Which of 12 crystals of space group R-3c has an elastic constant C13 of 79 GPa, within 5 GPa? The elastic constant C13 is calculated for one candidate at a time, with PET-OMat-S in UPET. Earlier calculations give the mean nearest-neighbour distance for every candidate, as shown in the table.

\begin{tabular}{lr}
\hline
candidate & mean nearest-neighbour distance (Å) \\
\hline
NbAl5 & 2.7670 \\
Al2S3 & 2.3960 \\
NdAlO3 & 2.0122 \\
Co3C & 1.8759 \\
AlBO3 & 1.4997 \\
Pd2RuBi3 & 2.7934 \\
InBO3 & 1.5499 \\
LuBO3 & 1.5578 \\
VBO3 & 1.5227 \\
Ru2O3 & 2.0497 \\
Al2Se3 & 2.5513 \\
Ga2S3 & 2.4185 \\
\hline
\end{tabular}

Earlier results indicate that, for crystals of space group R-3c, the elastic constant C13 is mostly lower where the mean nearest-neighbour distance is larger. The choice of candidates follows this pattern.

The search begins with NdAlO3. Its elastic constant C13 is 89 GPa. This is too high, so a crystal with a larger mean nearest-neighbour distance is tried next: Ru2O3, whose mean nearest-neighbour distance is 2.0497 Å. It gives 194 GPa. Against expectation, Ru2O3 gives a value further from the target, so the mean nearest-neighbour distance is only part of the picture. The search continues. To bring the value down, the search moves to a larger mean nearest-neighbour distance. With 2.7934 Å, Pd2RuBi3 is chosen, and it gives 64 GPa. Next comes NbAl5, whose mean nearest-neighbour distance of 2.7670 Å is closest to the linear estimate of 2.7076 Å. Its result is 77 GPa. The result is close enough to 79 GPa, so this crystal is the one the search was looking for.